For NaLiNbSbS6 (R3), we look for the strain along [0001] under uniaxial stress giving a volume per atom of 26.48 Å³, accepting results within 0.05 Å³. The calculations use PBE in VASP. No intermediate settings are available, as runs are limited to 0, +1.5, +3 and +4.5 %.

Starting at 0 % gives a value of 25.46 Å³. Because stretching a crystal usually gives it more volume and the current value is too low, the workflow selects +3 % as the next setting. It returns 26.14 Å³.

The last two runs, joined by a straight line, point to about +4.5 %. Running at the nearest available setting, +4.5 %, gives 26.49 Å³. This meets the target of 26.48 Å³ within the tolerance, which concludes the search.